We want to find, among 11 crystals that contain magnesium, one with a minimum direct gap of 1.3 eV, give or take 0.1 eV. I calculate the minimum direct gap with PBE in GPAW for one candidate after the other.

The mean atomic mass of each candidate is already known and is listed below.

```
candidate    structure  mean atomic mass (u)
MgSn3O4             Cm                    56
Mg5ZnO6           C2/m                    24
MgCd3S4           Cmmm                    61
MgHg3S4           Amm2                    94
MgIn2Se4        spinel                    81
Mg2Zn3Hg3S8       P3m1                    69
Mg4Te3Se         P-4m2                    70
MgZn2Se2S        I-4m2                    58
Mg4HfSnO8         P2/m                    37
Mg3Pb3Se4S2       P4mm                    90
MgPb2TeSe2       P-3m1                   121
```

For crystals that contain magnesium, earlier results suggest that the mean atomic mass and the minimum direct gap mostly move in opposite directions: a higher mean atomic mass tends to mean a smaller minimum direct gap. I chose the candidates with this in mind. First came Mg3Pb3Se4S2. Its minimum direct gap came out at 1.0 eV. Since the result is below the target, I moved to a lower mean atomic mass and took MgIn2Se4 (81 u), which gave 0.7 eV. Against the rule of thumb, MgIn2Se4 took the result further from the target. So the mean atomic mass is only part of the picture, and the search continues. Since the result is below the target, I moved to a lower mean atomic mass and took Mg2Zn3Hg3S8 (69 u), which gave 0.5 eV. With Mg2Zn3Hg3S8, the result went the wrong way, which shows that the mean atomic mass doesn't decide everything. I continued the search. Since the result is below the target, I moved to a lower mean atomic mass and took MgSn3O4 (56 u), which gave 1.3 eV. With 1.3 eV, MgSn3O4 meets the target of 1.3 eV. In all, this took four runs.